We have 9 crystals that contain nitrogen and want the one whose minimum direct gap is 1.3 eV, give or take 0.1 eV. Using PBE+D3(BJ) in Quantum ESPRESSO 7.5, we compute the minimum direct gap candidate by candidate.

We start from known values. Earlier calculations give the following formation energies:

```
candidate	formation energy (eV/atom)
Al6PN5 (P-6m2)	-0.2792
AlB5N6 (R32)	-1.0887
B4PN3 (P-6m2)	-0.2603
B2PN (Cmm2)	-0.2345
AlB5P3N3 (C2)	-0.3344
MgZnBrN (R3m)	-0.7009
Sn2BrN (Pmn2_1)	-0.2651
Al2GaBN4 (Cm)	-0.7473
GaB3PN3 (Cm)	-0.3569
```

Earlier results for crystals that contain nitrogen show that those with a higher formation energy mostly have a smaller minimum direct gap. We use this to guide the choice.

We begin with B4PN3, which gives 0.3 eV.

Too low, so we move to a lower formation energy and try GaB3PN3 (-0.3569 eV/atom), which gives 1.3 eV.

Close enough to 1.3 eV. This crystal is the one we were after.